Using GPAW with PBEsol, we calculate the work function of 15 films that contain silicon, one at a time, until one reaches 5.107 eV within 0.070 eV.

For each candidate, the mean nearest-neighbour distance is already known from earlier calculations:

```
candidate,crystal structure,film,mean nearest-neighbour distance (Å)
TiSiGe(001),C2/c,8.6 Å,2.532
TiCoSiGe(100),Pmn2_1,3.8 Å,2.345
CoNiSi(100),Pnma,9.8 Å,2.282
SiGeAs2O(010),Cc,9.5 Å,1.988
WSiGe(100),P4/nmm,6.5 Å,2.565
HfTiSi2Ge2(100),C2,4.3 Å,2.503
HfSi2(100),Cmcm,9.1 Å,2.523
ScHfPt3Si2(010),–,"9 Å, Hf at the surface",2.544
CoPtSiGe(110),P4mm,4.6 Å,2.330
BaAlSi(11-20),P-6m2,4.3 Å,2.727
CoCuSi4(11-20),R-3m,3.8 Å,2.314
Ta3Ga2Si3Ge(001),–,"13 Å, Ga at the surface",2.600
Si3Ge3SnC(010),Cm,5.8 Å,2.183
WMoSi4(001),I4_1/amd,15.6 Å,2.561
Ba2Ca3Al5Si5(11-20),–,"10 Å, Ba at the surface",2.671
```

In earlier results for films that contain silicon, candidates with a larger mean nearest-neighbour distance were mostly those with a smaller work function. This informs which one we try next.

1. Our first calculation, for TiCoSiGe(100), yields 4.656 eV.
2. Since the value falls short, we try Si3Ge3SnC(010), whose mean nearest-neighbour distance is smaller at 2.183 Å. It gives 4.878 eV.
3. Drawing a straight line through the latest two results gives a mean nearest-neighbour distance of about 2.016 Å. We calculate SiGeAs2O(010) (1.988 Å) and obtain 5.119 eV.

This crystal fits the search, and no further candidates need to be checked.